The task is to find, among 14 films that contain tungsten, one with a surface energy of 3.9 J/m² within 0.1 J/m². Candidates are calculated one by one with PBEsol in VASP. From earlier calculations, the candidates have the following values of mean nearest-neighbour distance:

```
candidate       crystal structure    film  mean nearest-neighbour distance (Å)
WMoN(110)                  I4_1md   7.5 Å                               2.0124
TiRu2W(110)                P4/mmm   6.3 Å                               2.5956
WMo(100)                     Cmmm   9.4 Å                               2.6425
WN(11-20)                 WC type  11.4 Å                               2.1350
VW2CN2(010)                  Amm2   5.7 Å                               2.0427
TaW2Mo(001)                  C2/c   9.0 Å                               2.6767
W3Mo2(010)                   Fmmm   4.4 Å                               2.5651
Rb2WCl6(111)                Fm-3m   5.7 Å                               2.5822
BaWO4(110)               I4_1/amd   5.7 Å                               1.9233
IrWO5(010)                   Amm2   5.9 Å                               1.8848
TaWN2(11-20)                P-6m2   5.8 Å                               2.0820
HfWN2(11-20)                P-6m2   8.8 Å                               2.1117
WMoO4(010)                   Cmmm   3.5 Å                               1.9543
NbW2MoSi8(010)               Cmmm  11.9 Å                               2.5457
```

Earlier results for films that contain tungsten show that those with a larger mean nearest-neighbour distance mostly have a higher surface energy. This guides the choice among the candidates.

The first candidate is WN(11-20), with a surface energy of 2.1 J/m². Since the value lies below the target, WMo(100) is chosen next for its larger mean nearest-neighbour distance of 2.6425 Å. It yields 3.9 J/m². Its result meets the target of 3.9 J/m² within the tolerance, and the search among the crystals ends.